Which of 9 films that contain magnesium has an ionisation energy of 6.58 eV, to within 0.05 eV? We calculate the ionisation energy one candidate at a time with r2SCAN in the unnamed code. Earlier calculations give the band gap for every candidate, as listed here.

```
candidate	crystal structure	film	band gap (eV)
MgHgS2(010)	Cm	6.2 Å	2.18
MgHgTe2(11-20)	R3m	9.2 Å	1.65
Mg3Zn2O5(010)	Immm	8.6 Å	3.11
Mg2SnO4(100)	Pbam	10.4 Å	2.45
Mg2C(110)	antifluorite	7.7 Å	0.54
MgZn2Hg2Te5(100)	I-4m2	8.9 Å	1.31
Mg2ZnSe2S(100)	Cmc2_1	6.2 Å	3.14
MgZn4S5(100)	Imm2	3.8 Å	3.50
La2MgHfO6(11-20)	R-3	8.6 Å	4.13
```

Earlier work on films that contain magnesium shows that their ionisation energies mostly grow with their band gaps, so the band gap of a candidate is a fair guide to its ionisation energy.

First we calculate Mg2SnO4(100) and obtain 6.83 eV. The result is above the target. Next is MgHgTe2(11-20), with a smaller band gap of 1.65 eV, which gives 5.61 eV. A straight line through the last two results puts the target at a band gap of about 2.29 eV. Of the crystals left, MgHgS2(010) comes nearest, at 2.18 eV, and gives 6.10 eV. The search ends here without a match. Going by the results so far and the rule that guided the search, the crystal we want should have a band gap between 2.18 eV and 2.45 eV, but none of the candidates we have not yet tried falls in that range. The closest result was that of Mg2SnO4(100), at 6.83 eV.